We sought the biaxial strain in the (110) plane at which the density of Ba6SiGeO10 (I-42m) reaches 5.572 g/cm³, within 0.006 g/cm³, using MACE-MPA-0 calculations in MACE 0.3.16. No setting other than -1, -0.5, 0, +0.5 and +1 % is accessible to the calculations.

The initial run at 0 % resulted in 5.603 g/cm³. So far the result is too high. It is known that stretching a crystal usually lowers its density. The search therefore moves to +1 %. There the value is 5.539 g/cm³. Drawing a straight line through the last two results gives about +0.48 % for the target. The closest setting available, +0.5 %, gave 5.571 g/cm³. This meets the tolerance. In total, the search required three runs.